Runs with PET-OMat-S in UPET determine at which shear strain between [010] and [100] the mean nearest-neighbour distance of Nb2AsP (Imm2) comes to 2.563 Å, within 0.001 Å. Results can be obtained for 0, +1.5, +3 and +4.5 %, but not for intermediate or other settings.

Starting at 0 %, the result is 2.571 Å. With the value of the first run too high at the extreme setting, the search can proceed in one direction only. It continues with +1.5 %, giving 2.563 Å. This satisfies the target within tolerance, and the search ends.